The aim is to find the biaxial strain in the (11-20) plane at which LiNbO3 (R-3c) has a mean nearest-neighbour distance of 2.0002 Å to within 0.0008 Å. Each run is a PET-OMat-S calculation in UPET. Only 0, +0.5, +1 and +1.5 % can be used as settings for the runs.

We start at 0 % and obtain 1.9836 Å. The search moves to +1 %, because the value is too low and stretching a crystal usually moves its atoms apart. The result there is 1.9944 Å.

A linear estimate from the last two points gives about +1.54 %. The closest setting available, +1.5 %, gives 1.9998 Å. This is within the tolerance, so the search ends after three runs.